## Screening crystals of space group R3m that contain sulfur by transverse speed of sound

Among 9 crystals of space group R3m that contain sulfur, which one reaches a transverse speed of sound of 1.423 km/s, within 0.030 km/s? We calculate the transverse speed of sound with MACE-MPA-0 in MACE, candidate by candidate.

Earlier calculations give the mean nearest-neighbour distance of each candidate. The table lists these values.

| candidate | mean nearest-neighbour distance (Å) |
|---|---|
| Zn2Cd2HgS5 | 2.46 |
| GeS | 2.56 |
| GdAgS2 | 2.58 |
| Hg4Te2SeS | 2.73 |
| Hg5Se2S3 | 2.62 |
| Mg4Te2SeS | 2.62 |
| MgHgS2 | 2.50 |
| Zn3Hg2Se4S | 2.49 |
| Zn7Se3S4 | 2.39 |

We know something from earlier results. In crystals of space group R3m that contain sulfur, the transverse speed of sound is mostly lower when the mean nearest-neighbour distance is larger. The search uses this. The search begins with MgHgS2, which gives 1.874 km/s. Above the target, so we move to a larger mean nearest-neighbour distance. Mg4Te2SeS (2.62 Å) yields 2.200 km/s. The rule of thumb does not hold for Mg4Te2SeS. Its result moved away from the target. Clearly, the mean nearest-neighbour distance is not the only factor. We are above the target. We pick a crystal with a larger mean nearest-neighbour distance. That is Hg4Te2SeS, with 2.73 Å, and it gives 1.402 km/s. This crystal is the one sought. The search took three runs.